Among 10 crystals of space group P3m1, we look for a mean nearest-neighbour distance of 2.4271 Å, within 0.0200 Å, and run PBEsol in VASP on one candidate at a time.

The table lists the mean atomic mass of each candidate, which is already known.

| candidate | mean atomic mass (u) |
|---|---|
| Al3BAs2P2 | 38 |
| CuAgPdBi | 122 |
| Cu3TeSe2 | 79 |
| Al4In2AsP5 | 47 |
| Al4Ga2P5N | 35 |
| Mn6TeSe4S | 67 |
| CuAuPdSn | 121 |
| MgCdO2 | 42 |
| Ga2SbP | 73 |
| ZnCd2Te2Se | 104 |

Among crystals of space group P3m1, a higher mean atomic mass mostly goes with a larger mean nearest-neighbour distance, according to earlier results. The search uses this to pick the next candidate.

Our first calculation, on ZnCd2Te2Se, returns 2.6452 Å. Since the value lies above the target, we choose a lower mean atomic mass and calculate Ga2SbP (73 u), which gives 2.4343 Å. With this result the search finds its crystal and stops after two runs.